The aim is to find, among 13 crystals of space group Cm, one whose minimum direct gap comes to 0.624 eV, within 0.070 eV. I ran r2SCAN+D3(BJ) in VASP 6.6.1 for one candidate at a time. From earlier calculations I already have the volume per atom of every candidate. They are listed here:

| candidate | volume per atom (Å³) |
|---|---|
| Sb4Te2Se3S | 28.33 |
| Sn2Se3S | 25.50 |
| Al6Se5S | 24.34 |
| BiSb3Te5Se | 32.50 |
| In3SbAsP | 29.15 |
| ZrSn2Se3S3 | 24.76 |
| Ga2SeS | 23.25 |
| Ga4TeSe3 | 26.03 |
| GaSb3Te2SeS3 | 26.75 |
| Ga6TeSe5 | 25.54 |
| Mo4Se5S3 | 19.56 |
| ZrSn3S8 | 23.06 |
| AlB4P2N3 | 12.60 |

In my earlier results for crystals of space group Cm, those with a larger volume per atom mostly have a smaller minimum direct gap. I used this to guide the choice, but only within crystals of space group Cm.

I calculated In3SbAsP first. The result was 0.180 eV. Since the result was too low, the next candidate needed a smaller volume per atom. I chose Ga6TeSe5, with 25.54 Å³, and got 1.272 eV. A straight line through the last two results puts the target at a volume per atom of about 27.68 Å³. Of the candidates left, Sb4Te2Se3S comes nearest with 28.33 Å³, and it gave 0.611 eV. With this result within the tolerance, the search is over after three runs, and this is the crystal I was after.